Which of 9 crystals that contain yttrium has a transverse speed of sound of 3.4 km/s, within 0.1 km/s? To answer this, we calculated the transverse speed of sound of the candidates one at a time, with PET-OMAD-S in UPET.

The table below gives the mean atomic mass of each candidate, which was known before the search began.

```
candidate         mean atomic mass (u)
YHg (CsCl type)                    145
YInCu2 (Heusler)                    83
Y3ZrB8 (P6/mmm)                     37
YCuAs2 (P4/nmm)                     76
YSc3As4 (R-3m)                      65
YAg (CsCl type)                     98
Y2ZnSe4 (spinel)                    80
Y2PS (P4/mmm)                       60
YNb5VSn6 (Cmm2)                    101
```

For crystals that contain yttrium, previous results indicate that the transverse speed of sound tends to be lower where the mean atomic mass is higher, and the choice of the next candidate followed this trend. We began with YNb5VSn6 and obtained a transverse speed of sound of 3.0 km/s. That was lower than wanted, so the search continued with YInCu2, which has a lower mean atomic mass at 83 u. Its result was 2.2 km/s. Contrary to the trend we had relied on, YInCu2 moved the result away from the target, which tells us that more than the mean atomic mass is at work. We went on with the search. As that fell short of the target, Y2PS followed, a crystal with a lower mean atomic mass (60 u), and it gave 3.3 km/s. The search therefore stopped with this crystal as the one being looked for.